Among 13 crystals that contain titanium, I look for one with a formation energy of −2.23 eV/atom, within 0.10 eV/atom, calculating one candidate at a time with PBE in GPAW 26.7.0.

We already have the mean nearest-neighbour distance for every candidate from earlier calculations. They are:

| candidate | structure | mean nearest-neighbour distance (Å) |
|---|---|---|
| TiSiO4 | F-43m | 1.6698 |
| ZrTiO4 | P2_1/m | 1.9800 |
| TiNiIr2Si4 | Pm | 2.3558 |
| TiAlCoNi | P4mm | 2.5195 |
| Ti2Ga | P6_3/mmc | 2.6564 |
| Ti3Al3Ru2 | Pmm2 | 2.6265 |
| CdTiO3 | R3c | 1.9476 |
| Ti7Nb | Im-3m | 2.8186 |
| Ti2NbAl5 | Pmm2 | 2.7603 |
| SrTiO3 | Amm2 | 2.0651 |
| Ti2NbMoC4 | P2/m | 2.1776 |
| ZrTiGe2O6 | I4mm | 1.9562 |
| ZrTi2NbO8 | Imm2 | 1.9915 |

Among crystals that contain titanium, a larger mean nearest-neighbour distance mostly goes with a higher formation energy, according to earlier results. That guides which candidate I try.

1. I start with TiNiIr2Si4, which gives −0.39 eV/atom.
2. Since the result lies above the target, I pick CdTiO3, whose mean nearest-neighbour distance is smaller at 1.9476 Å. It gives −2.22 eV/atom.

This lies within the tolerance, so the search ends with this crystal after two runs.